**Target density of KCdI3 (cubic perovskite): scan over pressure**

The density of KCdI3 (cubic perovskite) was to be brought to 4.64 g/cm³, within 0.05 g/cm³, by choice of the pressure. The runs used PBEsol in SIESTA. No runs were possible between or beyond the listed settings, which were 0, 2, 4, 6 and 8 GPa.

At 8 GPa, the first run gave 5.30 g/cm³. The next setting, 6 GPa, was chosen on the side indicated by the fact that pressure raises the density, as the value so far was too high. It gave 5.10 g/cm³. A linear estimate from the last two runs put the target at about 1.4 GPa. The run was made at 2 GPa, the nearest available, and gave 4.63 g/cm³. This was close enough to 4.64 g/cm³, and the search was closed after three runs.

A record of all runs, in the order in which they were performed, is given below.

| pressure (GPa) | density (g/cm³) |
|---|---|
| 8 | 5.30 |
| 6 | 5.10 |
| 2 | 4.63 |